To find the biaxial strain in the (111) plane at which CsClO4 (F-43m) had a band gap of 5.97 eV, within 0.01 eV, a series of rSCAN calculations was run in GPAW 26.7.0. Prior to these calculations, PBE had been used to relax the crystal structures. Runs were possible at 0, +1.2, +2.4 and +3.6 % and at no intermediate or further settings.

The search began at 0 %, which gave 6.07 eV.

Since the first run was at the limit of the range and gave too high a value, every remaining candidate lay on one side of it. The following run used +2.4 % and returned 6.00 eV.

Drawing a straight line through the last two results placed the target near +3.4 %. The closest setting available was +3.6 %, and it gave 5.97 eV.

The search was therefore finished, having reached 5.97 eV within the tolerance.

All runs described above are listed below in the order in which they were carried out.

| strain (%) | band gap (eV) |
|---|---|
| 0 | 6.07 |
| 2.4 | 6.00 |
| 3.6 | 5.97 |